### The share of Ga replaced by Al at which GaInN2 (P3m1) reaches the wanted band gap

In this part we want to find the share of Ga replaced by Al at which the band gap of GaInN2 (P3m1) reaches 0.75 eV, within 0.03 eV. To answer this we ran calculations with PBEsol in Quantum ESPRESSO. Our choice was restricted to the settings we could actually run, which were 0, 33.3, 66.7 and 100 %.

The first run, at 33.3 %, gives 0.56 eV.

The result is too low. With only one point the direction is unclear, so we checked 66.7 % as well: 0.76 eV.

That lies within the tolerance of the target, so no more runs are needed.